At what share of Pt replaced by Sn does the lattice parameter b of Pt2Se3S (single layer) reach 6.33 Å, within 0.01 Å? We answer this with PBEsol calculations in VASP 6.6.1. Pick from 0, 25, 50, 75 and 100 %. Those are the only settings we can run.

The first run, at 50 %, gives 6.41 Å. That is too high. One run does not tell us which way to go, so we try a second setting, 25 %. It gives 6.37 Å.

We moved in the right direction but fell short. So we go on to 0 %. It gives 6.33 Å. At 0 %, the value is 6.33 Å. That meets the target of 6.33 Å. It took three runs.